The aim is to find the pressure at which InBSb2 (P3m1) has a Fermi velocity of 5.118 ×10⁵ m/s to within 0.060 ×10⁵ m/s. Each run is a PBEsol calculation in the unnamed plane-wave code. Calculations are available only at 0, 1.5, 3 and 6 GPa.

A first calculation at 0 GPa returns 4.915 ×10⁵ m/s. Since the first run, at the extreme setting, came out too low, the search can only move in one direction. 1.5 GPa comes next and gives 5.234 ×10⁵ m/s. No available setting reaches the target of 5.118 ×10⁵ m/s within the tolerance. The target lies between the results at the neighbouring settings 0 GPa and 1.5 GPa, but neither is close enough. The closest is 1.5 GPa, with 5.234 ×10⁵ m/s. A straight line between the two results reaches 5.118 ×10⁵ m/s at about 1.0 GPa.